Search among 12 films that contain selenium for one with an electron affinity of 1.99 eV, with a tolerance of 0.10 eV. The electron affinity of each candidate is calculated in turn, with PBEsol in GPAW. Earlier calculations already give the mean nearest-neighbour distance of every candidate, listed below.

| candidate | crystal structure | film | mean nearest-neighbour distance (Å) |
|---|---|---|---|
| Na2Li2TeSe(11-20) | R3m | 4.7 Å | 2.6758 |
| ZnHgSe2(10-10) | P6_3mc | 10.8 Å | 2.4658 |
| Zn5Te4Se(010) | Cm | 8.5 Å | 2.5126 |
| RbHgSe(001) | – | 7 Å, Rb at the surface | 2.9425 |
| GaInSeS(100) | Pmn2_1 | 3.9 Å | 2.4669 |
| GeSnSeS(11-20) | R3m | 6.0 Å | 2.4814 |
| GaAuTeSe(11-20) | R3m | 4.3 Å | 2.4862 |
| K4TeSe(11-20) | R-3m | 11.1 Å | 3.2620 |
| Pb3Se2S(11-20) | P-3m1 | 4.3 Å | 2.7512 |
| Pb3SeS2(110) | I4/mmm | 9.0 Å | 2.8810 |
| Na3AlGeSe(010) | Ima2 | 13.8 Å | 2.7537 |
| Cd5SeS4(100) | Imm2 | 4.2 Å | 2.4545 |

For films that contain selenium, past results show a larger mean nearest-neighbour distance usually together with a smaller electron affinity. Candidates are picked accordingly.

First candidate: ZnHgSe2(10-10), with an electron affinity of 4.78 eV. Too high. Next is K4TeSe(11-20), which has a larger mean nearest-neighbour distance (3.2620 Å), giving 1.94 eV. That matches the target within tolerance, and the search ends with this crystal.